Choosing the strain along [0001] under uniaxial stress to tune the volume per atom of NaNbO3 (R3m)

Using MACE and MACE-MPA-0+D3(BJ), we sought the strain along [0001] under uniaxial stress at which the volume per atom of NaNbO3 (R3m) comes to 12.893 Å³, with a tolerance of 0.007 Å³. No setting other than -0.8, 0, +0.8 and +1.6 % can be run.

A first calculation at 0 % yields 12.851 Å³. So far the result is too low, and stretching a crystal usually gives it more volume. The search therefore moves to +0.8 %, with 12.897 Å³. The result is within tolerance, which ends the search after two runs.